We searched for the biaxial strain in the (001) plane that brings the minimum direct gap of SrTiO3 (cubic perovskite) to 3.646 eV within 0.005 eV, using HSE06 in VASP. These calculations use structures relaxed with PBE. Runs are available only at -1.6, -0.8, 0, +0.8 and +1.6 %.

A first calculation at 0 % yields 3.631 eV. The value is too low. With only one point, the direction is unclear, so we try −1.6 %, which gives 3.661 eV. A linear estimate from the last two runs puts the target at about −0.80 %, so we run the closest setting, −0.8 %, and get 3.646 eV. That matches 3.646 eV within tolerance, so the search stops here, after three runs.